**Tuning the mean nearest-neighbour distance of Sb3As (R-3m) by biaxial strain in the (0001) plane**

Problem: for Sb3As (R-3m), which biaxial strain in the (0001) plane brings the mean nearest-neighbour distance to 2.787 Å within 0.002 Å? Each trial is a PBE calculation in VASP. We may compute the crystal at -1.5, 0, +1.5 and +3 % and at no other setting.

We begin at 0 % and obtain 2.765 Å.

Because stretching a crystal usually moves its atoms apart, a result that is too low calls for +3 % next. It gives 2.788 Å. This lies within the tolerance, so the search ends after two runs.